To find the pressure that brings the lattice parameter c of TiSnPb2O6 (P4/mmm) to 8.08 Å (within 0.01 Å), I ran a series of PBE calculations in SIESTA. I can only run the calculations at 0, 3, 6 and 9 GPa, so the answer has to come from one of those settings.

I started at 3 GPa and got 8.04 Å. So far the value is too low. We know that pressure usually shortens the lattice parameters, so the next setting I tried was 0 GPa. It gave 8.09 Å. That meets the target within the tolerance, after two runs. Between the runs, an interpolation puts exactly 8.08 Å at about 0.60 GPa.